Finding the biaxial strain in the (11-20) plane that gives Si3N4 (P31c) its wanted mean nearest-neighbour distance

The aim is to find the biaxial strain in the (11-20) plane at which Si3N4 (P31c) attains a mean nearest-neighbour distance of 1.721 Å, to within 0.001 Å. Calculations with PBEsol in Quantum ESPRESSO 7.5 provide the answer. Runs are available at -1.5, 0, +1.5 and +3 % and at no other settings.

We begin at 0 % and obtain 1.732 Å. The current result is too high, and stretching a crystal usually moves its atoms apart. The next run therefore uses -1.5 % and yields 1.721 Å. With this result inside the tolerance, the search concludes.